Among 12 crystals that contain vanadium, we want one whose volume per atom comes to 12.986 Å³, within 0.300 Å³. Calculations run one candidate at a time with vdW-DF-C09 in SIESTA. The table below lists the mean atomic mass of each candidate, which is already known.

| candidate | structure | mean atomic mass (u) |
|---|---|---|
| VWO4 | P-6m2 | 50 |
| VCrS4 | P-6m2 | 39 |
| VInO4 | Cmmm | 38 |
| NbV2IrO8 | C2/m | 43 |
| TaVSe5 | P-1 | 90 |
| VZn3 | Cu3Au type | 62 |
| Mg3VO4 | Pm-3m | 23 |
| TaVO5 | P-1 | 45 |
| LiVO2 | R-3m | 22 |
| VRu3 | Cu3Au type | 89 |
| HfV3N4 | Cmmm | 48 |
| V3MoO8 | Cm | 31 |

Among crystals that contain vanadium, a higher mean atomic mass has mostly gone with a larger volume per atom in earlier results. We use that to guide the choice.

1. The first candidate is NbV2IrO8, and its volume per atom comes out as 10.390 Å³.
2. Below the target. VZn3 has a higher mean atomic mass, 62 u, and gives 13.183 Å³.

This crystal meets the requirement, which finishes the search after two runs.